## Finding a wanted electron affinity among films with (001) faces

Which of 10 films with (001) faces has an electron affinity of 3.76 eV, within 0.09 eV? You calculate the electron affinity for one candidate at a time with HSE06@PBE in GPAW 26.7.0. The crystal structures were relaxed with PBE before these calculations. We start from known values. The next table gives the band gap of each candidate from earlier work.

| candidate | crystal structure | film | band gap (eV) |
|---|---|---|---|
| KNa2I3(001) | – | 11 Å, Na at the surface | 4.236 |
| Li2SO4(001) | P2_1/c | 8.0 Å | 7.410 |
| K2Au2GeSe4(001) | Fddd | 11.8 Å | 2.334 |
| MgS(001) | – | 10 Å, Mg at the surface | 3.961 |
| Si(001) | diamond | 20.5 Å, H-capped | 1.460 |
| KNaTe(001) | Pnma | 9.4 Å | 2.470 |
| HfO2(001) | Pbca | 15.3 Å | 5.433 |
| Hf2S3O(001) | P2_1 | 6.6 Å | 2.665 |
| ZrO2(001) | P2_1/c | 5.3 Å | 5.816 |
| MgZnO2(001) | I4_1/amd | 6.5 Å | 2.871 |

Among films with (001) faces, those with a larger band gap mostly have a smaller electron affinity in earlier results, and this guides our choice.

The first candidate is KNaTe(001), and its electron affinity comes out as 1.52 eV.

To raise the value, you take Si(001), with a smaller band gap (1.460 eV), and obtain 3.69 eV.

The value is close enough to 3.76 eV, so this crystal is the answer.